Searching films with (110) faces that contain sulfur for one with the wanted ionisation energy

I went looking among 10 films with (110) faces that contain sulfur for one with an ionisation energy of 6.467 eV (tolerance 0.080 eV), running GPAW with PBE on one candidate after another.

The table below lists the mean nearest-neighbour distance of each candidate, which I took from earlier calculations.

| candidate | crystal structure | film | mean nearest-neighbour distance (Å) |
|---|---|---|---|
| PbS(110) | rock salt | 4.2 Å | 2.7267 |
| BaS(110) | rock salt | 6.8 Å | 3.1449 |
| Na2S(110) | antifluorite | 13.9 Å | 2.7928 |
| Cd2SeS(110) | – | 9 Å, S at the surface | 2.5470 |
| LiPS3(110) | C2/m | 16.9 Å | 2.1346 |
| BeS(110) | zinc blende | 15.5 Å | 2.0861 |
| Pb2SeS(110) | P4/mmm | 12.2 Å | 2.7947 |
| LiGaS2(110) | I-42d | 10.0 Å | 2.3045 |
| CuInS2(110) | I-42d | 9.9 Å | 2.3310 |
| TiSnS4(110) | Imma | 5.1 Å | 2.3665 |

The choice was guided by earlier results on films with (110) faces that contain sulfur: those with a larger mean nearest-neighbour distance mostly have a lower ionisation energy.

I started with PbS(110), whose ionisation energy came out at 4.830 eV. As the last result was too low, the search moved to a smaller mean nearest-neighbour distance and took LiPS3(110) (2.1346 Å), giving 6.434 eV. That makes this the crystal I was after, matching 6.467 eV closely enough.